### Which biaxial strain in the (001) plane gives the wanted Fermi velocity for ZrN (rock salt)

This search looks for the biaxial strain in the (001) plane that gives ZrN (rock salt) a Fermi velocity of 9.680 ×10⁵ m/s. The tolerance is 0.030 ×10⁵ m/s. Each run uses PBE in VASP. Settings are fixed in advance. They are 0, +1.2, +2.4 and +3.6 %, and runs are possible at these only.

A first calculation at 0 % gives 10.098 ×10⁵ m/s.

Run one sat at the edge of the available settings. It came out too high. The remaining candidates all lie on one side. Next is +2.4 %. Its value is 9.679 ×10⁵ m/s.

This is within the tolerance. The search ends.

Interpolated between the runs, the value would be exactly 9.680 ×10⁵ m/s at about +2.39 %.